Finding the share of P replaced by As that gives AlB2SbP2 (P3m1) a chosen density

Which share of P replaced by As gives AlB2SbP2 (P3m1) a density of 3.970 g/cm³? The tolerance is 0.050 g/cm³. Runs with PBEsol in VASP settle this. Only the settings 0, 25, 50, 75 and 100 % are available for runs.

Run one is at 100 %. It gives 4.882 g/cm³. The opening run used the extreme setting at one end. Its value lay above the target. The remaining candidates all lie on one side of it. Of these, 75 % comes next. It yields 4.647 g/cm³. By a linear estimate, the target lies near 3 %. The next run uses 0 %, which is nearest. It gives 3.864 g/cm³.

The results at 0 % and 75 % bracket the target. A run at 50 % lies between them. Its value is 4.401 g/cm³. Between 0 % and 50 % the value passes the target. The setting 25 % is tried next. It yields 4.138 g/cm³. No available setting meets the target of 3.970 g/cm³. The two neighbouring settings 0 % and 25 % bracket it. Both results fall outside the tolerance. The nearest is 0 %, which gives 3.864 g/cm³. Linear interpolation puts the target near 10 %.